Among 12 crystals that contain manganese, which has a maximum zone-centre phonon frequency without LO shift of 451 cm⁻¹? We accept a deviation of 20 cm⁻¹. The maximum zone-centre phonon frequency without LO shift comes from PET-OMat-S calculations in UPET, one candidate at a time. As a guide, here is the known mean atomic mass of every candidate.

| candidate | mean atomic mass (u) |
|---|---|
| MnGaCuPt (F-43m) | 95.8 |
| MnGa2SiO6 (P-6m2) | 31.8 |
| MnP4 (I4/mmm) | 35.8 |
| MnFeNi9Pd (P4mm) | 62.1 |
| MnInNiPd (F-43m) | 83.7 |
| Mn3Co (P4/mmm) | 55.9 |
| MnCuTe2 (P4/mmm) | 93.4 |
| ZrMnCu2 (P4mm) | 68.3 |
| Mn3Au3O8 (R32) | 63.1 |
| Na6MnO4 (P6_3mc) | 23.4 |
| MnFe6Pt (Cmmm) | 73.1 |
| Mn3Fe2 (I4/mmm) | 55.3 |

Earlier results for crystals that contain manganese link the two properties: a higher mean atomic mass usually means a lower maximum zone-centre phonon frequency without LO shift. We use this to choose. The first calculation, for MnFeNi9Pd, gives a maximum zone-centre phonon frequency without LO shift of 280 cm⁻¹. That is too low. So we take a crystal with a lower mean atomic mass: MnGa2SiO6, at 31.8 u. It gives 856 cm⁻¹. The last two results, joined by a straight line, point to a mean atomic mass of about 53.1 u. Nearest among the remaining crystals is Mn3Fe2, with 55.3 u. Its result is 269 cm⁻¹. The value is too low. Next comes MnP4, whose mean atomic mass is lower, at 35.8 u. It gives 450 cm⁻¹. The target was 451 cm⁻¹, and this crystal meets it. We stop after four runs.